A shear modulus of 114 GPa, to within 7 GPa, is wanted from among 12 crystals that contain carbon. The shear modulus is worked out in CP2K 2026.2 with LDA, one crystal at a time. Each candidate has a known volume per atom from earlier calculations. They are as follows.

\begin{tabular}{lr}
\hline
candidate & volume per atom (Å³) \\
\hline
Sn2CO6 (C2) & 11.76 \\
Si5C (Imm2) & 15.80 \\
SiPbC2 (P3m1) & 13.36 \\
Si5Ge2C (P-42m) & 17.17 \\
Si2PbC3 (I-4m2) & 12.06 \\
SnC (zinc blende) & 15.24 \\
Ge7C (Pmn2\_1) & 18.92 \\
GeC (zinc blende) & 11.43 \\
SiC7 (P-43m) & 6.66 \\
SiC (rock salt) & 7.98 \\
Ge5SnC6 (P31m) & 12.01 \\
GeC (P3m1) & 11.43 \\
\hline
\end{tabular}

Earlier results for crystals that contain carbon show that those with a larger volume per atom mostly have a lower shear modulus. This guides the choice here, though the rule is drawn from crystals that contain carbon only.

The search starts with GeC (zinc blende), whose shear modulus comes out at 169 GPa.

Above the target, so the search moves to a larger volume per atom. SiPbC2, with 13.36 Å³, gives 116 GPa.

Having found the crystal that meets the target, the search stops after two runs.